Searching crystals of space group Immm for a target longitudinal speed of sound

We look for a crystal with a longitudinal speed of sound of 6.5 km/s, give or take 0.1 km/s, among 9 crystals of space group Immm. The longitudinal speed of sound is computed for one candidate after another, with PET-OMat-S in UPET 0.3.1. Earlier calculations give the volume per atom of each candidate, listed below.

| candidate | volume per atom (Å³) |
|---|---|
| Ta2NbC3 | 11.3 |
| Ni3Ru2Si10 | 14.1 |
| Cu3BrCl2 | 17.6 |
| AlCo2Ir | 12.6 |
| NbCr4N5 | 9.3 |
| Co3Ni2Si10 | 12.9 |
| NiAg2 | 15.3 |
| Pd2Pt4Si2Ge | 16.2 |
| K5NaMnCl8 | 31.5 |

Past results for crystals of space group Immm point the way: a larger volume per atom has mostly come with a lower longitudinal speed of sound, and the choice follows from that.

Our first calculation is for Cu3BrCl2 and gives 3.7 km/s. That is too low, so a crystal with a smaller volume per atom is next: NbCr4N5, whose volume per atom is 9.3 Å³. It gives 7.5 km/s. From a straight line through the last two results, the target lies at a volume per atom of about 11.5 Å³. The best match left is Ta2NbC3, with 11.3 Å³, and it gives 6.7 km/s. Following a straight line through the two latest results, we aim for a volume per atom of about 11.8 Å³. That points to AlCo2Ir (12.6 Å³), which gives 5.2 km/s. No candidate left to try has a volume per atom between 11.3 Å³ and 12.6 Å³, which is where the results so far and the search rule place the wanted crystal. The search therefore ends without finding it. For reference, the closest value was 6.7 km/s, for Ta2NbC3.